Using PBE in VASP, we search for the pressure that gives Si3P4 (P6_3/m) a volume per atom of 21.347 Å³, within a tolerance of 0.030 Å³. Calculations can be done at 0, 0.5, 1, 1.5 and 2 GPa and at no other settings.

A first run at 0 GPa comes out at 21.773 Å³. So far the result is too high. We know that pressure lowers the volume per atom. That points us to 0.5 GPa, and this run gives 21.632 Å³.

A linear estimate from the last two points puts the target near 1.51 GPa, so we run at 1.5 GPa, the closest setting, and get 21.363 Å³. This lands close enough to 21.347 Å³, and we stop.